# Finding the strain along [0001] under uniaxial stress that gives SiO2 (P6_3/mmc) a target minimum direct gap

Runs with PBEsol in VASP are to find the strain along [0001] under uniaxial stress at which the minimum direct gap of SiO2 (P6_3/mmc) is 5.49 eV, within 0.01 eV. Only -0.8, 0, +0.8 and +1.6 % are available as settings.

First run at +0.8 %: 5.42 eV.

Below target, direction unknown. Second run at -0.8 %: 5.49 eV.

This is within tolerance, and the search ends after two runs.